Target longitudinal speed of sound 4.70 km/s, tolerance 0.10 km/s, among 11 crystals of three elements. Calculations one candidate at a time, MACE-MPA-0 in MACE.

Candidates and their volume per atom from prior calculations:

| candidate | volume per atom (Å³) |
|---|---|
| Ni2IrSi6 (I4/mmm) | 14.163 |
| Si9SnC2 (P3) | 17.547 |
| Fe2Co2N (P4/mmm) | 10.509 |
| Ta3Nb3Zn4 (Amm2) | 16.721 |
| ZrNi4Cu (F-43m) | 12.865 |
| Co21Pt2B6 (Fm-3m) | 10.081 |
| Mg4Se3S5 (P1) | 22.417 |
| TiNi2O4 (spinel) | 10.714 |
| Sr3SiS (Imma) | 34.426 |
| ScNbO4 (Pmc2_1) | 11.452 |
| AlCd2Cu (Pm) | 18.608 |

The choice of candidate relies on earlier results for crystals of three elements, in which a larger volume per atom mostly came with a lower longitudinal speed of sound.

For Ni2IrSi6, calculated first, the result is 6.12 km/s. Since the value is above the target, Mg4Se3S5 follows, with its larger volume per atom of 22.417 Å³. It gives 4.73 km/s. This crystal is the one sought. Search complete.